Here we search for the strain along [0001] under uniaxial stress that gives GaInN2 (R3m) a mean nearest-neighbour distance of 2.023 Å, to within 0.001 Å. The calculations are done with PET-OMat-S, using UPET. Before we look for an answer, keep in mind that calculations can only be run at a fixed set of settings, namely 0, +1.2, +2.4 and +3.6 %.

Our first calculation is at +3.6 %, and the result is 2.039 Å. The value so far is too high. We know that stretching a crystal usually moves its atoms apart, so the next setting should lie on the side this points to. We try +1.2 %, which gives 2.023 Å. This is within the tolerance, so we stop. In total the search needed two runs.